Which of 14 crystals that contain vanadium has a formation energy of -0.502 eV/atom, within 0.050 eV/atom? We calculate the formation energy one candidate at a time with PET-OMAD-S in UPET.

The table below lists the mean nearest-neighbour distance for each candidate, taken from earlier calculations.

```
candidate   structure  mean nearest-neighbour distance (Å)
YNb2V4Sn6        C222                                2.814
V2H              C2/m                                1.777
TaV4             C2/m                                2.534
YV6Sn6         P6/mmm                                2.771
ZrTi2VN2         Amm2                                2.047
Li2HfV           Pmmm                                2.633
V2Ru3MoSi3       Amm2                                2.429
TaNbVN3          P3m1                                2.147
VW               Cmmm                                2.622
NbV2Si6          C222                                2.488
Ta2VC3          P-3m1                                2.153
NbVC2            Imma                                2.126
V6SiGe          P-6m2                                2.580
TaNb2V2N5         R3m                                2.113
```

Earlier results for crystals that contain vanadium show that those with a larger mean nearest-neighbour distance mostly have a higher formation energy. We use this to guide the choice. A first calculation for YNb2V4Sn6 yields -0.305 eV/atom. The result exceeds the target. Next comes VW, whose mean nearest-neighbour distance is smaller at 2.622 Å, and it yields -0.072 eV/atom. This result for VW departs from the target despite its mean nearest-neighbour distance, so the rule of thumb has limits. The search goes on. Since the value is too high, we choose V2Ru3MoSi3, with a smaller mean nearest-neighbour distance of 2.429 Å, and obtain -0.485 eV/atom. With this the target -0.502 eV/atom is reached, and this crystal is our answer. The search uses three runs.